## A worked search: mean nearest-neighbour distance across crystals that contain tellurium

We have 16 crystals that contain tellurium and want one whose mean nearest-neighbour distance is 3.05 Å, give or take 0.03 Å. The mean nearest-neighbour distance is calculated with VASP 6.6.1 at the r2SCAN level, one crystal at a time. We can make use of the mean atomic mass, which is known for every candidate and given in this table.

```
candidate            mean atomic mass (u)
Pb4Te3Se (C2/m)                       161
Ge2SnTe2Se (P3m1)                     100
PbBiSbTe4 (I-4m2)                     150
MgCd2TeSe2 (Cmc2_1)                    89
Zr6VTe2 (P-62m)                        95
Hg4TeSe2S (P-42m)                     140
Cd4PbTe5 (C2/m)                       129
Cd2TeS (P3m1)                          96
CaPdTe (I4_1md)                        91
K6SbPTe8 (Amm2)                        88
GaAuTe2 (I-42d)                       130
SnPbTe2 (R3m)                         145
Ge3SnTe4 (Cm)                         106
Be4TeSe3 (P-43m)                       50
Ca3MgTe8 (R-3)                         97
Hf2TeN2 (Immm)                        103
```

Earlier results for crystals that contain tellurium show that those with a higher mean atomic mass mostly have a larger mean nearest-neighbour distance. We use this to guide our choice. First, MgCd2TeSe2: the calculation gives 2.65 Å. We are below the target, so we go to GaAuTe2, whose mean atomic mass is higher at 130 u. This gives 2.67 Å. Since the value is too low, we look for a higher mean atomic mass. PbBiSbTe4 has 150 u, and its result is 3.11 Å. Using a linear estimate from the last two results, the target should lie at a mean atomic mass of about 147 u. The nearest candidate left is SnPbTe2, at 145 u, which gives 3.07 Å. This lies within the tolerance, so we have found our crystal after four runs.